### Search over biaxial strain in the (0001) plane for a target minimum direct gap in SrSnB2O6 (R-3)

We look for the biaxial strain in the (0001) plane that gives SrSnB2O6 (R-3) a minimum direct gap of 3.74 eV, to within 0.01 eV, using PBE in CP2K. The only settings we can calculate are 0, +1, +2 and +3 %.

We begin with +1 %, which yields 3.97 eV. Above target, direction unknown. Second run at +2 %: 3.88 eV. A straight line through the last two runs reaches the target at about +3.6 %. The nearest available setting is +3 %, and it gives 3.74 eV. That is within the tolerance. The search takes three runs in total.

Below, every run from this note appears in the order of execution.

```
strain (%)  minimum direct gap (eV)
1                              3.97
2                              3.88
3                              3.74
```